The goal is a crystal with a Young's modulus of 156.45 GPa. A deviation of up to 5.00 GPa is accepted. There are 10 crystals that contain phosphorus to choose from. We calculate them one by one with LDA in Quantum ESPRESSO. The table below gives the mean nearest-neighbour distance of every candidate. These values come from earlier calculations.

| candidate | structure | mean nearest-neighbour distance (Å) |
|---|---|---|
| MgBe2P2 | P-3m1 | 2.27 |
| Al4As3P | P-43m | 2.40 |
| Ca2PBr | R-3m | 2.85 |
| B2PN | P-6m2 | 1.67 |
| Al4AsP3 | P3m1 | 2.37 |
| La4As3P | Pm-3m | 3.02 |
| AlB3As2P2 | R3m | 2.03 |
| RuP2 | Pnnm | 2.26 |
| GaP | wurtzite | 2.33 |
| Al2PN | R-3m | 2.20 |

Earlier work on crystals that contain phosphorus shows a trend. A larger mean nearest-neighbour distance mostly comes with a lower Young's modulus. The next candidate is chosen with this in mind. RuP2 is calculated first. It gives 370.29 GPa. The value exceeds the target. A larger mean nearest-neighbour distance is called for. La4As3P has 3.02 Å and gives 112.25 GPa. From the last two results, a linear estimate gives a mean nearest-neighbour distance of about 2.89 Å. Among the remaining crystals, Ca2PBr is nearest, at 2.85 Å. The calculation gives 66.47 GPa. For Ca2PBr, the value moved away from the target, contrary to the rule of thumb. The mean nearest-neighbour distance alone does not decide the result. We continue. Since the result is too low, Al4As3P comes next. Its mean nearest-neighbour distance of 2.40 Å is smaller. The calculation gives 108.57 GPa. This is too low. So a crystal with a smaller mean nearest-neighbour distance is next: MgBe2P2, with a mean nearest-neighbour distance of 2.27 Å. It gives 155.62 GPa. This meets the target of 156.45 GPa, so the search ends here.